The goal is to find, among 15 crystals of space group I4mm, a crystal whose minimum optical phonon frequency is 47.85 cm⁻¹ to within 5.00 cm⁻¹. The minimum optical phonon frequency was computed with PET-OMat-S in UPET 0.3.1, candidate by candidate. For each candidate, the bulk modulus is already available from earlier calculations:

| candidate | bulk modulus (GPa) |
|---|---|
| CoPdRuSi6 | 144 |
| CoPtRuSi6 | 156 |
| ZrHfCrN3 | 232 |
| MnAlMo | 193 |
| YNbPd | 95 |
| SrPtSn3 | 62 |
| GdCo2GeSn | 97 |
| VW2Si5Ge | 189 |
| WSiGe | 189 |
| CoNiRuSi6 | 150 |
| TiAlCu | 123 |
| EuGaNi2Si | 91 |
| CoRhRu | 216 |
| BaNi2AsP | 68 |
| Co3Ni2Cu2 | 173 |

What helps here is that, in earlier results for crystals of space group I4mm, a higher bulk modulus has mostly come with a higher minimum optical phonon frequency. So the bulk modulus can guide which one to check. TiAlCu comes first, at 182.66 cm⁻¹. That's above the target. Next is SrPtSn3, whose bulk modulus is lower at 62 GPa, and it gives 50.29 cm⁻¹. This crystal fits 47.85 cm⁻¹, which means the search is over after two runs.